PbSbAsO6 (P312): finding the biaxial strain in the (0001) plane for a given density

Find the biaxial strain in the (0001) plane that brings the density of PbSbAsO6 (P312) to 6.68 g/cm³ within 0.01 g/cm³. Calculations use PET-MAD-S 1.6 in UPET. Only -1, 0, +1 and +2 % may be used as settings for the runs.

Run 1 at -1 %: 6.75 g/cm³. The current result is too high. Given that stretching a crystal usually lowers its density, 0 % is the sensible next choice, and it yields 6.68 g/cm³. The result agrees with the target of 6.68 g/cm³ within the tolerance, so no further runs are needed.